The maximum atomic spin moment of films that contain iron and a search for a chosen value

In this part I wanted to find out which of 13 films that contain iron has a maximum atomic spin moment of 2.48 μB, within 0.10 μB. I calculated the maximum atomic spin moment for one candidate at a time with LDA in CP2K. All structures were taken from an earlier relaxation with PBE. For each candidate, the density of states near the Fermi level is known from earlier calculations, as shown in the following table.

\begin{tabular}{lrrr}
\hline
candidate & crystal structure & film & DOS within 0.2 eV of the Fermi level (states/eV per atom) \\
\hline
V3Al2Fe5(110) & – & 10 Å, Al at the surface & 0.8 \\
Fe2SiGe(100) & P2\_1 & 4.6 Å & 0.7 \\
FeCu4(10-11) & R-3m & 6.6 Å & 0.5 \\
Fe2Ni(001) & I4/mmm & 5.6 Å & 1.1 \\
MnFeB8(110) & P2/m & 7.5 Å & 0.3 \\
Fe4Ag(111) & – & 8 Å, Ag at the surface & 0.7 \\
AlFe(110) & CsCl type & 4.1 Å & 0.9 \\
Fe3Si(110) & Fm-3m & 4.0 Å & 1.1 \\
Mn2FeSn(100) & Ama2 & 8.6 Å & 1.0 \\
Fe3Ge(111) & Cu3Au type & 8.4 Å & 0.8 \\
Fe2TeSe(11-20) & P-6m2 & 4.0 Å & 1.6 \\
Fe2NiCu(110) & P4/mmm & 3.6 Å & 1.0 \\
FeB(001) & Pnma & 6.0 Å & 0.6 \\
\hline
\end{tabular}

I chose the next candidate based on earlier results for films that contain iron, where a higher density of states near the Fermi level usually comes with a larger maximum atomic spin moment. I started with Fe2TeSe(11-20), which gave 3.23 μB. The value was too high. I therefore picked Fe2Ni(001), with a lower density of states near the Fermi level of 1.1 states/eV per atom, and got 2.94 μB. I drew a straight line through my last two results, which reaches the target at a density of states near the Fermi level of roughly 0.3 states/eV per atom. I therefore chose MnFeB8(110), whose density of states near the Fermi level is 0.3 states/eV per atom, and got 0.53 μB. Using the last two results for a linear estimate, I expected the target at a density of states near the Fermi level of about 0.9 states/eV per atom. Among the remaining crystals, AlFe(110) with 0.9 states/eV per atom was the nearest, and its result was 2.43 μB. This crystal is the one I was looking for, so the search ended there.